For MgBr2 (CdI2 type), the aim is a lattice parameter c of 6.79 Å within 0.02 Å. The share of Br replaced by I is varied, and each setting is calculated with PBE+D3(BJ) in VASP. The calculations are restricted to the following settings: 0, 37.5, 62.5, 87.5 and 100 %.

A first calculation at 100 % gives a value of 6.83 Å.

Since the value from the first run is too high and that run already used the end of the range, every remaining candidate lies on one side. The next candidate, 62.5 %, gives 6.71 Å.

Drawing a straight line through the two most recent points gives roughly 88 % for the target. The closest setting we can use is 87.5 %, and it yields 6.79 Å.

The search is therefore complete after three runs.